Choice of pressure for a target lattice parameter a of Hf2WMo3N6 (P3m1)

The aim is to find the pressure at which the lattice parameter a of Hf2WMo3N6 (P3m1) reaches 2.900 Å, within 0.001 Å. Calculations with r2SCAN in VASP 6.6.1 are used. Only the settings 0, 2, 4 and 6 GPa are accessible to the calculations.

The first run, at 0 GPa, gives 2.913 Å.

As the value is too high and pressure usually shortens the lattice parameters, the next run uses 2 GPa. The result is 2.906 Å.

By linear estimate from the last two runs, the target lies at about 3.7 GPa. The run at 4 GPa, the nearest setting available, gives 2.899 Å.

The result is within tolerance, which ends the search after three runs.